# Screening crystals of two elements by density

A density of 6.6 g/cm³, within 0.2 g/cm³, is wanted from one of 10 crystals of two elements. Calculations with vdW-DF in SIESTA 5.4.2 test the candidates one after another. The table gives the known mean atomic mass of each candidate.

```
candidate          mean atomic mass (u)
Nb3Se4 (P6_3/m)                   84.94
IrMo (Pmma)                      144.09
HgS (P3_221)                     116.33
TaAl3 (I4/mmm)                    65.47
Al2O3 (C2/m)                      20.39
Nb3S4 (P6_3/m)                    58.14
Si3N4 (P6_3/m)                    20.04
MgH2 (rutile)                      8.77
Nb3Te4 (P6_3/m)                  112.73
ZnO (zinc blende)                 40.69
```

Earlier results for crystals of two elements link the two properties: a higher mean atomic mass usually means a higher density. We use this to choose.

1. Starting with Si3N4, we obtain 3.1 g/cm³.
2. The value is too low. Next comes TaAl3, whose mean atomic mass is higher, at 65.47 u. It gives 6.6 g/cm³.

The target was 6.6 g/cm³, and this crystal meets it. We stop after two runs.